The goal is to find, among 11 crystals of space group Pc, a crystal with a mean nearest-neighbour distance of 2.01 Å. A deviation of 0.01 Å is accepted. The mean nearest-neighbour distance of each candidate is computed separately with PBE in SIESTA. For every candidate, the mean atomic mass is known in advance. It is listed below.

| candidate | mean atomic mass (u) |
|---|---|
| Mg2SiGeN4 | 26 |
| HfTiBC | 62 |
| NbVO4 | 35 |
| TiWO4 | 49 |
| ZrHfO4 | 56 |
| Zn2GeSnN4 | 47 |
| TaNbP2 | 84 |
| HfTiO4 | 48 |
| ZrNbO4 | 41 |
| Zn2SiGeN4 | 36 |
| HfVO4 | 49 |

Within crystals of space group Pc, the mean atomic masses and mean nearest-neighbour distances from earlier results mostly rise together. A higher mean atomic mass thus points to a larger mean nearest-neighbour distance. This guides which candidate is tried next.

We start with HfTiBC. The calculation gives 2.03 Å.

This is too high. A crystal with a lower mean atomic mass is next: ZrHfO4, with 56 u. It gives 2.07 Å.

The result for ZrHfO4 runs against the rule. Clearly mean atomic mass is not the only factor. As the result is too high, we proceed to TiWO4, whose mean atomic mass of 49 u is lower. The calculation gives 2.01 Å.

The tolerance is met by this crystal. The search took three runs in total.